The task is to find the pressure that brings the lattice parameter a of InN (wurtzite) to 3.528 Å within 0.002 Å. I use PBEsol in GPAW for each run. Runs are only possible at 0, 1.5, 3 and 4.5 GPa.

My first calculation is at 1.5 GPa, and the result is 3.520 Å. The result is too low. I know that pressure usually shortens the lattice parameters, so the next setting is 0 GPa. It gives 3.532 Å. No setting meets the tolerance. 0 GPa and 1.5 GPa are neighbours and bracket the target of 3.528 Å, yet both miss it. I take 0 GPa as the closest, with 3.532 Å, and note that linear interpolation puts the target at about 0.5 GPa.